We seek the thickness of a film with (0001) faces at which SiO2 (P3_221) attains a band gap of 4.487 eV, within 0.008 eV, using r2SCAN calculations in the unnamed code. Calculations are, however, available only at 7.3, 9.1, 10.9 and 12.7 Å, so the answer must be drawn from these settings alone.

The calculation at 9.1 Å returns 4.447 eV. This is too low, and a single run does not show in which direction to proceed, so a second run is made at 12.7 Å. It gives 4.514 eV. With the target enclosed by the runs at 9.1 Å and 12.7 Å, the calculation is repeated at 10.9 Å, which gives 4.487 eV. This falls within the tolerance, and the search concludes after three runs.

The calculations just described are summarised, run by run and in the order performed, in the following table.

| thickness (Å) | band gap (eV) |
|---|---|
| 9.1 | 4.447 |
| 12.7 | 4.514 |
| 10.9 | 4.487 |